This section looks for one among 10 crystals that contain indium with a band gap of 1.1 eV, within 0.1 eV. Candidates are calculated one at a time with PBEsol in Quantum ESPRESSO. Below, the formation energy of each candidate is given. All values stem from earlier calculations.

| candidate | formation energy (eV/atom) |
|---|---|
| AlInO3 (R3c) | -2.34 |
| HfInCu2 (Heusler) | -0.22 |
| In5Sb2As3 (R3m) | -0.12 |
| CaIn2Se4 (Aem2) | -0.85 |
| ScInN2 (Pna2_1) | -0.90 |
| Ga3InSb4 (P-43m) | -0.10 |
| AlGaInAs3 (I4mm) | -0.10 |
| AlGaIn4Sb2P4 (Cm) | -0.21 |
| Y3Sc2InN6 (Pm) | -1.57 |
| In4As3P (P-4m2) | -0.19 |

Earlier work on crystals that contain indium gives a rule. A higher formation energy mostly means a smaller band gap. The search follows this rule.

First, AlGaInAs3 is calculated. The result is 0.0 eV. This is too low. So the next candidate should have a lower formation energy. It is ScInN2, with a formation energy of -0.90 eV/atom. It gives 2.0 eV. The value is too high. So the search moves to a higher formation energy. The next candidate is In5Sb2As3 (-0.12 eV/atom), which gives 0.0 eV. Since this is too low, CaIn2Se4 is chosen next. Its formation energy, -0.85 eV/atom, is lower. It gives 1.3 eV. The result is too high. The next candidate is HfInCu2, with a higher formation energy of -0.22 eV/atom. It gives 0.0 eV. No crystal met the target. The search rule and the computed values together suggest a formation energy of -0.85 eV/atom to -0.22 eV/atom. Every untried candidate lies outside this range. In total, five runs were made. The closest result was 1.3 eV, obtained for CaIn2Se4.